## Adjusting biaxial strain in the (001) plane to reach a target volume per atom in Fe4CoPt3 (I4/mmm)

We want the biaxial strain in the (001) plane at which Fe4CoPt3 (I4/mmm) has a volume per atom of 13.667 Å³, to within 0.010 Å³. The runs below use PBE in SIESTA 5.4.2. For this question, the choice is limited to -1.2, 0, +1.2 and +2.4 %, since those are the only settings at which runs are possible.

The first run, at 0 %, gives 13.454 Å³. The current value is too low, and stretching a crystal usually gives it more volume. This points to +2.4 % as the next setting. The run gives 13.661 Å³. That result is close enough to the target, and the search ends.